Consider 15 films that contain cadmium. Using PBE in VASP, we calculate the ionisation energy candidate by candidate until one reaches 5.96 eV within 0.03 eV.

Earlier calculations give the band gap of each candidate, as listed in the table below.

```
candidate          crystal structure   film  band gap (eV)
ZnCdO2(11-20)                    R3m  3.4 Å            1.5
Zn4CdTeS4(010)                   R3m  8.0 Å            1.7
Zn2CdO3(010)                    Imm2  5.1 Å            1.3
Cd5Te2Se3(100)                  Imm2  4.5 Å            1.9
Mg4CdSe5(11-20)                  R3m  4.3 Å            2.8
MgCdSeS(11-20)                  P3m1  4.2 Å            2.7
Cd3HgSe2S2(010)                   Cm  6.5 Å            1.6
Zn4CdTe5(100)                  I-4m2  4.4 Å            2.1
CdHg2S3(11-20)                  P3m1  6.3 Å            1.1
Cd2TeSe(11-20)                   R3m  6.8 Å            1.4
CdZnS2(11-20)                   P3m1  4.0 Å            2.6
ZnCd2SeS2(11-20)                P3m1  4.1 Å            2.2
Cd2Hg2SeS3(11-20)               P3m1  6.4 Å            1.6
ZnCdHgSe3(11-20)                P3m1  8.6 Å            1.1
MgCdSe2(11-20)                  P3m1  6.5 Å            2.2
```

Earlier results give a useful hint here. For films that contain cadmium, a larger band gap mostly goes together with a higher ionisation energy, so we can use the band gap of each candidate to guide the choice.

Beginning with Cd3HgSe2S2(010), we find 5.81 eV.

That falls short, so we pick a candidate with a larger band gap, namely Cd5Te2Se3(100) (1.9 eV), which yields 5.61 eV.

Contrary to our rule of thumb, Cd5Te2Se3(100) takes us further from the target. Clearly the band gap does not decide everything, and the search goes on. We are below the target and therefore move to a larger band gap. For CdZnS2(11-20), at 2.6 eV, we find 6.26 eV.

Since the result is too high, we choose Zn4CdTe5(100), whose band gap of 2.1 eV is smaller. The calculation gives 5.32 eV.

The value lies below the target, so the next candidate should have a larger band gap. We take ZnCd2SeS2(11-20), with 2.2 eV, and obtain 5.98 eV.

We have therefore found the crystal we were looking for, after five runs in total.